## Screening crystals that contain selenium for a desired maximum zone-centre phonon frequency without LO shift

The question considered here is which of 14 crystals that contain selenium reaches a maximum zone-centre phonon frequency without LO shift of 397.98 cm⁻¹ to within 10.00 cm⁻¹. Calculations in UPET 0.3.1 with PET-OMat-S address it, candidate by candidate.

Each candidate is listed below together with its mean atomic mass, which is already known.

```
candidate    structure  mean atomic mass (u)
Pb4Te2SeS         C2/m                 149.4
Hf2Pt2SeS7          Cm                  87.5
SnPbSeS            R3m                 109.2
LuSe         rock salt                 127.0
Al2Cu2Se3S          C2                  56.3
Hg8Se3S5          P3m1                 125.1
Mg2Zn2TeSe3       Fmm2                  68.0
ZnHg2SeS2         P3m1                 101.6
MnGe4Te3Se2       I4mm                  88.6
SbAs3Te5Se          Cm                 106.3
Mg3HgSe2S2        Pmm2                  61.9
Mg4As2Se         P-6m2                  46.6
KHf2InSe6         Amm2                  98.5
Al4TeSeS2           Pm                  47.3
```

Among crystals that contain selenium, a higher mean atomic mass has generally been found to accompany a lower maximum zone-centre phonon frequency without LO shift in earlier results. The selection of candidates is guided accordingly.

1. For SbAs3Te5Se, the first crystal considered, the maximum zone-centre phonon frequency without LO shift comes out as 208.46 cm⁻¹.
2. This value is too low, so a crystal with a lower mean atomic mass is considered next: Mg4As2Se, whose mean atomic mass is 46.6 u. It gives 421.23 cm⁻¹.
3. Drawing a straight line through the two most recent results, the target corresponds to a mean atomic mass of roughly 53.1 u. Among the candidates left, Al2Cu2Se3S, with 56.3 u, lies closest, and its calculation gives 394.47 cm⁻¹.

The result matches the target of 397.98 cm⁻¹ within the tolerance, so this crystal is identified as the one sought.